## Finding a crystal with a chosen band gap among crystals that contain gallium

Aim: a crystal among 15 crystals that contain gallium with a band gap of 3.28 eV, within 0.20 eV. Method: HSE06 in VASP, one candidate at a time. The geometries had been relaxed with r2SCAN before I ran these calculations. For every candidate I already have the mean atomic mass:

| candidate | structure | mean atomic mass (u) |
|---|---|---|
| AlGa3O6 | R3 | 33.2 |
| Al2GaSb2P | Cm | 66.4 |
| AlGa6As5P2 | R3m | 63.0 |
| AlGaSbAs | I2_12_12_1 | 73.3 |
| AlGaIn4As6 | P3m1 | 83.8 |
| Al3GaSbAs3 | Pm | 62.1 |
| Ga2CuSbS2 | I-4m2 | 64.8 |
| NbGaO4 | I-4m2 | 37.8 |
| LiGaO2 | P6_3/mmc | 27.2 |
| ScGaIn2N4 | Cm | 50.0 |
| GaCuHg2S4 | Ama2 | 82.8 |
| AlGaInSbAs2 | C2 | 80.5 |
| GaIn3N4 | Pm | 58.8 |
| GaInAs2 | Fd-3m | 83.6 |
| AlGaIn4N6 | Cm | 53.3 |

For crystals that contain gallium, earlier results show the mean atomic mass and the band gap mostly moving in opposite directions: a higher mean atomic mass, a smaller band gap. I choose the candidates with this in mind.

My first calculation is for Al3GaSbAs3. It gives 1.10 eV. Since the result falls short of the target, I choose AlGa3O6, with a lower mean atomic mass of 33.2 u. It yields 5.21 eV. From a straight line through the previous two points, I expect the target at a mean atomic mass of roughly 46.8 u. I calculate ScGaIn2N4 (50.0 u), the nearest one left, and obtain 2.09 eV. Linear estimate from the last two results: the target at a mean atomic mass near 43.6 u. The closest remaining candidate is NbGaO4, with 37.8 u, and it yields 3.17 eV. This is the crystal sought. The search is complete.